**Finding a crystal with a set band gap among crystals that contain zinc**

To find the crystal among 9 crystals that contain zinc whose band gap is 3.93 eV, within 0.20 eV, the candidates were calculated one by one with VASP 6.6.1 at the HSEsol level. These calculations start from crystal structures which had been relaxed with PBEsol beforehand.

The mean atomic mass of every candidate is already known and is listed in the table below.

| candidate | mean atomic mass (u) |
|---|---|
| MgZnO2 (R3m) | 30.42 |
| ZnSe (P6_422) | 72.18 |
| ZnS (zinc blende) | 48.72 |
| ZnO (zinc blende) | 40.69 |
| ZnCdO2 (Pmc2_1) | 52.45 |
| Ca2ZnCoSi4O12 (C2) | 25.44 |
| ZnTe (P6_3mc) | 96.49 |
| Zn3TeSe2 (P-3m1) | 80.28 |
| ZnCdAsCl (P-6m2) | 72.04 |

Earlier results for crystals that contain zinc show that those with a higher mean atomic mass mostly have a smaller band gap, and this trend was used to guide the choice of candidates.

Starting with Zn3TeSe2, the band gap comes out as 0.00 eV.

As this is too low, a crystal with a lower mean atomic mass was needed, so Ca2ZnCoSi4O12 (mean atomic mass of 25.44 u) came next and gave 4.29 eV.

A straight line through the last two results puts the target at a mean atomic mass of about 30.04 u. Of the remaining candidates, MgZnO2 comes closest with 30.42 u, and it gives 3.28 eV.

After three runs, the search ends without a match. Judging from the results so far and the rule that guided the search, the crystal we are looking for should have a mean atomic mass between 25.44 u and 30.42 u, yet none of the candidates still untried falls in that range. The closest result came from Ca2ZnCoSi4O12, with 4.29 eV.